This memo sets out a search for the shear strain ε_xy giving BP (zinc blende) a band gap of 1.31 eV within 0.02 eV, using r2SCAN calculations in the unnamed plane-wave code. The settings that can be calculated are 0, +0.29, +0.57, +0.86, +1.14, +1.43 and +2 %. Values in between cannot be run.

Starting at +1.43 %, the value obtained is 1.19 eV. The result falls short of the target, but one run cannot show the trend. A second run at +1.14 % gives 1.26 eV. A straight line through the last two runs suggests +0.93 %. The nearest setting that can be used is +0.86 %, giving 1.31 eV. That lies within tolerance, and no further runs are needed.